Which biaxial strain in the (0001) plane brings the volume per atom of WSiC2 (P3m1) to 11.361 Å³, within 0.030 Å³, can be answered with PBEsol calculations in GPAW, and that is what was done here. Only -3.6, -2.4, -1.2 and 0 % are available as settings for the runs.

The first run, at 0 %, gives 11.545 Å³. At this point the result is too high. We know that stretching a crystal usually gives it more volume, so the search moves to -1.2 %, and that run gives 11.342 Å³. That is within the tolerance of the target, so the search stops here. For exactly 11.361 Å³, the interpolation between runs points to roughly -1.09 %.